# Pressure as a means of setting the bulk modulus of ZnCO3 (R-3c)

The aim here is to find the pressure for which ZnCO3 (R-3c) has a bulk modulus of 150.8 GPa, within 2.0 GPa, using PBEsol calculations in VASP. Runs are limited to 0, 2.5, 5 and 10 GPa, and no intermediate settings are available.

A first calculation is made at 10 GPa and gives 179.3 GPa. A value that is too high at the outermost setting leaves only one direction for the search. The next run therefore used 2.5 GPa, and the value obtained was 143.5 GPa. A linear estimate from the last two results places the target near 4.0 GPa. We therefore run at 5 GPa, the closest available setting, and obtain 155.4 GPa. No setting meets the tolerance. The target of 150.8 GPa lies between the results for the neighbouring settings 2.5 GPa and 5 GPa, but neither is close enough. The closer of the two is 5 GPa, with 155.4 GPa, and a straight line between the two results reaches the target at about 4.0 GPa.